## A crystal with a given density among crystals of two elements

We look among 11 crystals of two elements for a density of 4.1 g/cm³ within 0.5 g/cm³, calculating one candidate after another with PBE in SIESTA 5.4.2.

Already available for all candidates is the mean atomic mass:

```
candidate   structure  mean atomic mass (u)
TaMo3          P4/mmm                 117.2
AlCd7          P4/mmm                 101.7
CdAu        CsCl type                 154.7
Ni5Te8           C2/m                 101.1
W3Mo            Fm-3m                 161.9
La3In      Cu3Au type                 132.9
Ni2Mo            Immm                  71.1
SrLa          WC type                 113.3
Au3Mo           Fm-3m                 171.7
HgTe        CsCl type                 164.1
LaAl4          I4/mmm                  49.4
```

Guide: for crystals of two elements, earlier results show a higher density mostly where the mean atomic mass is higher.

For TaMo3, tried first, the density comes out at 11.9 g/cm³. Too high. Next is LaAl4, whose mean atomic mass is lower (49.4 u). Result: 3.8 g/cm³. The result meets 4.1 g/cm³ within the tolerance, and this crystal is the one looked for.